My aim was a crystal with an elastic constant C13 of 45.3 GPa, within 4.0 GPa, chosen from 8 crystals of the CdI2 type. I calculated each candidate's elastic constant C13 in turn with PET-MAD-S 1.6 in UPET.

I started from earlier calculations, which provide the mean nearest-neighbour distance of every candidate, as listed below.

```
candidate  mean nearest-neighbour distance (Å)
Mg2Pb                                     3.16
Nb2C                                      2.20
Ta2C                                      2.19
Al2In                                     2.87
Al2Sn                                     2.88
Cu2Ir                                     2.55
Al2Pb                                     2.91
V2C                                       2.01
```

To pick the next candidate, I leaned on a pattern seen in earlier results for crystals of the CdI2 type: where the mean nearest-neighbour distance is larger, the elastic constant C13 is mostly lower.

The search opens with Al2In, whose elastic constant C13 turns out to be 52.6 GPa.

That is too high, so next comes a crystal with a larger mean nearest-neighbour distance: Al2Pb, with 2.91 Å. It gives 42.7 GPa.

So this is the crystal the search was meant to find.